Which of 14 crystals of space group P3m1 that contain nitrogen has a maximum zone-centre phonon frequency without LO shift of 494.2 cm⁻¹, within 8.0 cm⁻¹? Maximum zone-centre phonon frequency without LO shift is calculated for one candidate at a time with PBEsol in the unnamed plane-wave code. Mean atomic mass is already known for each candidate:

```
candidate	mean atomic mass (u)
Al4GaP7N12	23.4
HfRuN	97.9
MgGeSbN	58.2
HfWN2	97.6
ZrHf2WN4	86.0
HfNbW2N4	86.9
ZrHfRuN3	68.8
MgGePN	35.5
AlGa5SbN5	47.3
Zr2Ta2CN	95.1
ZrHfTiN3	59.9
TaInN2	80.9
MgGeBiN	80.0
MgGeAsN	46.5
```

The choice of the next candidate follows a trend seen in earlier results for crystals of space group P3m1 that contain nitrogen: a higher mean atomic mass mostly comes with a lower maximum zone-centre phonon frequency without LO shift.

Candidate 1: MgGeAsN, result 684.0 cm⁻¹. Too high. Next candidate with a higher mean atomic mass: ZrHf2WN4 (86.0 u), result 618.3 cm⁻¹. Above target. A candidate with a higher mean atomic mass is taken: HfRuN, mean atomic mass = 97.9 u, giving 498.1 cm⁻¹. The result matches 494.2 cm⁻¹, so this crystal is the one sought. The search ends after three runs.